Which pressure gives MgGeO3 (P4mm) a lattice parameter a of 3.485 Å? A result within 0.001 Å counts as a hit. Runs are made with PBE+D3(BJ) in VASP. The calculations can be done only at 0, 0.5, 1 and 1.5 GPa.

The first run is at 0 GPa. It gives 3.493 Å. So far the result is too high. Since pressure usually shortens the lattice parameters, we move to 0.5 GPa. The result is 3.489 Å. A linear estimate from the last two runs points to about 1.00 GPa. We take the nearest setting, 1 GPa. The result is 3.485 Å. This result matches 3.485 Å within the tolerance. So the search is complete.